For Mg3ZnO4 (P4/mmm), the pressure is varied until the lattice parameter c is 8.37 Å within 0.01 Å. Each run is a rigid-ion Morse calculation in LAMMPS. Runs are possible only at 0, 5, 10 and 20 GPa.

The first run, at 0 GPa, gives 8.44 Å. Next run: 10 GPa, chosen because the value is too high and pressure usually shortens the lattice parameters. It gives 8.30 Å. By a straight line through the last two points, the target lies at about 5.0 GPa. The run at 5 GPa, the closest setting available, gives 8.37 Å. The search ends with this run, as the result lies within the tolerance.